For Ti4Al3CoCu8 (P4/mmm), which biaxial strain in the (001) plane gives a strain normal to the plane of −2.3 %, within 0.2 %? We answer this with calculations in the unnamed code, using PBEsol. A run may be requested at -1.6, -0.8, +0.8 and +1.6 %, but not at any other setting.

We begin at −1.6 %, which gives 2.5 %.

As things stand the result is too high. We know that a crystal that is stretched in a plane usually gets thinner across it, and this points towards +0.8 %. That setting gives −1.2 %.

A linear estimate from the last two runs puts the target at roughly +1.51 %. We therefore run at +1.6 %, the closest available setting, and obtain −2.4 %.

The value lies inside the tolerance, so the search finishes with three runs.